To identify which of 10 crystals that contain lead had a mean nearest-neighbour distance of 2.04 Å within 0.04 Å, the candidates were calculated individually with PBE in SIESTA 5.4.2. The table below gives the known mean atomic mass of each candidate.

```
candidate  structure  mean atomic mass (u)
ZnPbTeSe        P3m1                 119.8
Ba3LaPb2        Immm                 160.9
Ba4SnPbO8       P2/m                  71.7
ZrAl2PbO6      P-3m1                  44.8
SrSi2PbO6     P4/mmm                  44.7
Sr2NbPbO6     P4/mmm                  57.1
MnCoNiPb       F-43m                  94.9
Pb2BiPS6        C2/m                  84.7
Si3Ge4Pb        P3m1                  72.7
PbSe       rock salt                 143.1
```

For crystals that contain lead, previous results indicated that the mean atomic mass and the mean nearest-neighbour distance mostly rose together, those with a higher mean atomic mass having a larger mean nearest-neighbour distance. This informed the selection. The first calculation, for Ba3LaPb2, yielded 3.57 Å. As the value exceeded the target, the next candidate was SrSi2PbO6, whose mean atomic mass was lower at 44.7 u. The result was 2.02 Å. With this result the search was complete, as the crystal met the target.